# Target estimated Vickers hardness in crystals of space group C2

We search 12 crystals of space group C2 for an estimated Vickers hardness of 15.3 GPa, within 0.5 GPa. One candidate is calculated at a time, with MACE-MPA-0 in MACE.

For each candidate, the bulk modulus is known from earlier calculations. The table shows these values.

```
candidate       bulk modulus (GPa)
Ge7Sn5                          39
In4B2Sb3As3                     53
AlGaInSbAs2                     55
Si3Ge3N8                       210
Al2In6Sb5As3                    45
Si3Ge5Sn2C10                   175
Al2GaIn3As4P2                   66
Al2Ga2In2SbAs5                  58
Al2B3As5                        83
Al2In4Sb3As3                    48
AlGaInSb2As                     49
SiGe7Sn2C10                    180
```

The search relies on a rule for crystals of space group C2. From earlier results, those with a higher bulk modulus mostly show a higher estimated Vickers hardness.

We start with Al2In4Sb3As3. It gives 3.2 GPa. This is too low. So a crystal with a higher bulk modulus is next: SiGe7Sn2C10, with 180 GPa. It gives 14.9 GPa. The search is complete. This is the crystal it was looking for.